The task is to find which of 10 crystals that contain indium has a maximum zone-centre phonon frequency without LO shift of 700.06 cm⁻¹, within 20.00 cm⁻¹. The maximum zone-centre phonon frequency without LO shift is calculated for one candidate at a time with PBEsol in the unnamed code. The candidates and their known mean atomic mass are listed below.

```
candidate	mean atomic mass (u)
ZnInCuSe3 (Cm)	80
Al3Ga2InN6 (Pm)	35
In2S3 (Cc)	65
Al2GaInBP5 (R3m)	40
In2SbCl (Pmn2_1)	97
Ga2In5Sb7 (R3m)	112
KInTe2 (I4/mcm)	102
ScGa2InS6 (Imm2)	49
In2O3 (R-3c)	56
GaIn3SbAs3 (Amm2)	95
```

Within crystals that contain indium, earlier results associate a higher mean atomic mass mostly with a lower maximum zone-centre phonon frequency without LO shift, which guides the choice.

Starting with KInTe2, the calculated maximum zone-centre phonon frequency without LO shift is 183.75 cm⁻¹. Since the value falls short of the target, the search moves to a lower mean atomic mass and takes Al3Ga2InN6 (35 u). Its result is 749.41 cm⁻¹. A straight line through the last two results places the target at a mean atomic mass of about 41 u. Of the remaining candidates, Al2GaInBP5 comes closest, at 40 u, and gives 705.24 cm⁻¹. The value is within the tolerance of the target, so this is the crystal that was looked for, and three runs were needed.